Goal: find which of 11 crystals that contain aluminium has a minimum direct gap of 7.655 eV, within 0.200 eV. The minimum direct gap is calculated for one candidate at a time with PBE0@PBE in GPAW. Structures were relaxed beforehand with r2SCAN. For guidance, the known mean atomic mass of all candidates:

```
candidate,mean atomic mass (u)
AlBiO3 (R3m),56.8
Al3GaSb4 (Cc),79.7
Al3InAs4 (Pm),61.9
AlIn2N3 (I-4m2),49.8
Li5AlO4 (Pmmn),12.6
La2LuAlO6 (C2/m),57.6
AlIn2AsP2 (Imm2),65.6
Al2SiO5 (Pnnm),20.3
TaNbAl2O8 (P2),38.0
AlIn2BN4 (Pm),40.4
Al6AsP5 (C222),32.6
```

For crystals that contain aluminium, earlier calculations found a smaller minimum direct gap mostly where the mean atomic mass is higher. The next candidate is picked on that basis.

1. The search begins with Al6AsP5, whose minimum direct gap is 2.843 eV.
2. Since the value is too low, Li5AlO4 is tried next for its lower mean atomic mass of 12.6 u. It gives 7.581 eV.

That matches the target of 7.655 eV within the tolerance. Search done after two runs.